To find the biaxial strain in the (0001) plane at which the volume per atom of SiGe (P-3m1) comes to 21.9 Å³ (within 0.1 Å³), I ran PBEsol calculations in Quantum ESPRESSO. Runs were only possible at 0, +1, +2 and +3 %, so the answer is limited to those points.

A first run at 0 % yields 21.3 Å³.

Here the physics helps: stretching a crystal usually gives it more volume. With the current value too low, the search moves to +2 %, giving 22.0 Å³. That matches 21.9 Å³ within tolerance, so the search is done.